The aim is to identify, from 13 crystals of three elements, a crystal whose density equals 12.247 g/cm³ with a tolerance of 0.400 g/cm³. Candidates are calculated one after another with EAM in LAMMPS.

Known values of the mean atomic mass for all candidates are summarised as follows.

```
candidate	structure	mean atomic mass (u)
Co5CuPt2	P3m1	94
Fe7NiPt8	Cmmm	126
Fe2PdPt	I4/mmm	103
TiTaAl6	P4/mmm	49
Fe7Co5Ni2	P2/m	57
TaCo6W	P4/mmm	90
Fe8Ni3Pt	P-3m1	68
Ta2Co9W	R3m	90
Co3Ni2Ag	P-3m1	67
AlCu2Ag	R3m	65
Co3NiCu4	P4/mmm	61
Cu6AuPd	Fm-3m	86
AlCuPt6	P4/mmm	158
```

Previous results for crystals of three elements reveal a positive correlation: those with a higher mean atomic mass mostly exhibit a higher density. This informs the order of evaluation. We begin with Co5CuPt2, for which the density is 12.910 g/cm³. With the value too high, a lower mean atomic mass is sought, and TaCo6W (90 u) is selected. It returns 12.129 g/cm³. Agreement with 12.247 g/cm³ is achieved within the tolerance, identifying this crystal as the one sought.